# Search over pressure for a set band gap of HfSn3O8 (P2)

The question is which pressure brings the band gap of HfSn3O8 (P2) to 4.7 eV, within 0.1 eV. Calculations with mBJ in VASP answer it. Before these calculations, each structure was relaxed with r2SCAN. The available settings are 0, 3, 6 and 12 GPa. No others can be run.

At 6 GPa, the first result is 4.4 eV. Too low. A probe at 12 GPa is needed to find the direction. It yields 4.7 eV. This is within the tolerance. The search ends.